Matching a required electron affinity within films with (010) faces

This section searches 11 films with (010) faces for an electron affinity of 4.6 eV ± 0.1 eV. Calculations use PBEsol in SIESTA 5.4.2, one candidate at a time.

Earlier calculations give the following band gap for each candidate.

```
candidate        crystal structure                    film  band gap (eV)
Ca2ZrSnS6(010)              P2_1/c                  14.0 Å          0.875
Al3InAs4(010)                   Cm                  10.2 Å          1.402
Ga3As2P(010)                  Imm2                   5.9 Å          0.288
SiGeO4(010)                   Cmmm                   6.1 Å          2.421
LaTaO4(010)                   C2/c                  11.4 Å          3.803
CoAs2(010)                  P2_1/c                   5.8 Å          0.259
Ge3Te2S(010)                    Cm                   4.0 Å          0.719
CaCl2(010)                    Pnnm                  19.2 Å          5.174
KInI2(010)                       –  12 Å, K at the surface          1.358
CsSO2F(010)                   Pnma                  12.6 Å          3.885
Na2In3AgS6(010)               C2/m                  17.0 Å          1.131
```

Trend used for selection, valid for films with (010) faces: a larger band gap usually goes with a smaller electron affinity, according to earlier results. Candidate 1: CsSO2F(010), result 2.5 eV. The value is too low. Na2In3AgS6(010), whose band gap is smaller at 1.131 eV, is calculated next and gives 3.7 eV. Too low. Next candidate with a smaller band gap: CoAs2(010) (0.259 eV), result 4.6 eV. This crystal fits the search, which ends after three runs.